## The biaxial strain in the (110) plane at which GaInSb2 (P-4m2) reaches a target density

I looked for the biaxial strain in the (110) plane at which the density of GaInSb2 (P-4m2) reaches 5.842 g/cm³, within 0.010 g/cm³, by calculating it with PET-MAD-S 1.6 in UPET. Only -4.5, -3, -1.5 and 0 % can be used as settings.

I started at -3 %, which gives 5.744 g/cm³.

I found the value to be too low. As stretching a crystal usually lowers its density, the next setting to try was -4.5 %, and it gave 5.840 g/cm³. That is close enough to the target of 5.842 g/cm³, and no further runs were needed.